The question is which biaxial strain in the (001) plane brings the volume per atom of CaSn3Se2S2 (P4/mmm) to 24.350 Å³, within 0.090 Å³. Calculations with PBEsol in the unnamed plane-wave code answer it. Runs are available only at -2, -1, 0, +1 and +2 %.

The first run, at 0 %, gives 24.831 Å³.

The result so far is too high, and stretching a crystal usually gives it more volume. This points to -1 %, which gives 24.396 Å³. The result lies within tolerance. Total: two runs.